Search over share of Zn replaced by Be for a target volume per atom of ZnTe (zinc blende)

We search for the share of Zn replaced by Be that brings the volume per atom of ZnTe (zinc blende) to 27.894 Å³ ± 0.300 Å³, using PBEsol in GPAW. Calculations are available only at 0, 25, 50, 75 and 100 %.

Starting from 100 % gives 22.083 Å³. Since the first run, at the extreme setting, came out too low, the search can only move in one direction. 50 % comes next and gives 24.835 Å³. The last step went the right way but not far enough. Going further, to 25 %, gives 26.250 Å³. The last step helped but fell short. The run at 0 %, further along, gives 27.733 Å³. The tolerance is met, and the search concludes.